The biaxial strain in the plane normal to [001] at which the shortest interatomic distance of Se (P3_121) reaches 2.390 Å, within 0.001 Å, is sought by calculations with PBE in the unnamed plane-wave code. No settings other than -3.27, -2.46, 0, +0.86 and +3.29 % can be used for runs.

The first run, at 0 %, gives 2.400 Å.

A second run at -2.46 % is needed, because the first value is too high and one run gives no direction. It yields 2.409 Å.

The last two runs, joined by a straight line, point to about +2.73 %. The nearest setting that can be used is +3.29 %, where 2.391 Å is found.

The result is close enough to 2.390 Å, so the search is ended. In total, three runs were made.